Strain along [100] under uniaxial stress required for a chosen minimum direct gap in RbTlBi2O4 (C2)

At what strain along [100] under uniaxial stress does the minimum direct gap of RbTlBi2O4 (C2) reach 2.511 eV, within 0.005 eV? We answer this with r2SCAN+D3(BJ) calculations in VASP 6.6.1. Relaxation of the structures had been done with PBE ahead of these runs. The settings open to us are limited to -2, -1, 0, +1 and +2 %.

Starting at 0 %, we obtain 2.535 eV. Too high, but a single run gives no direction, so we added a run at -2 %. It gives 2.585 eV. The last two points, joined by a straight line, meet the target at about +1.0 %. We used +1 %, the nearest setting, which gives 2.510 eV. This is close enough to 2.511 eV, and the search ends after three runs.